### Search among crystals that contain oxygen for a target band gap

I looked among 8 crystals that contain oxygen for a band gap of 1.3 eV, within 0.2 eV. The band gap was calculated for one candidate after another, with r2SCAN-L in VASP. For all candidates, the mean atomic mass was known beforehand. It is listed here.

```
candidate,mean atomic mass (u)
PNO (I2_12_12_1),20.3
SnO2 (P6_322),50.2
SiSn3O8 (P3),42.7
AsNO (I2_12_12_1),35.0
LuWO4 (Cmmm),70.5
SbNO (I2_12_12_1),50.6
CsAlC2O6 (R-3),28.0
CaCrO2 (P4/mmm),31.0
```

For crystals that contain oxygen, earlier results indicate that a higher mean atomic mass mostly goes with a smaller value of band gap, and I chose the candidates with this in mind. The first candidate is CsAlC2O6, and its band gap comes out as 4.8 eV. That is too high, so I turned next to a crystal with a higher mean atomic mass: SbNO, whose mean atomic mass is 50.6 u. It gives 1.2 eV. I therefore take this crystal as the answer to the search, after two runs in total.